Among 11 crystals that contain phosphorus, I looked for one with a band gap of 1.03 eV (within 0.05 eV), calculating the candidates one after another with LDA in VASP 6.6.1.

For each candidate, the volume per atom is known from previous calculations and is shown below.

```
candidate          volume per atom (Å³)
Ca3AsP (Pm-3m)                     28.3
InP3 (R-3m)                        19.1
GaInP2 (Cm)                        22.0
BP (rock salt)                      9.7
AlP (zinc blende)                  20.2
ZrP2 (Pnma)                        16.0
ZnGeP2 (I-42d)                     19.2
ZnSnP2 (I-42d)                     21.7
GaP (wurtzite)                     19.6
InP (rock salt)                    19.9
LaRuPO (P4/nmm)                    16.5
```

The choice of candidates is guided by earlier results for crystals that contain phosphorus, in which a larger volume per atom has mostly gone together with a larger band gap.

The first candidate is BP, and its band gap comes out at 0.00 eV. That is too low, so the next candidate should have a volume per atom that is larger: InP3, with 19.1 Å³. It gives 0.00 eV. Being too low, this calls for a candidate with a volume per atom that is larger. GaInP2, at 22.0 Å³, gives 1.05 eV. Since this meets the target value 1.03 eV, the search is finished.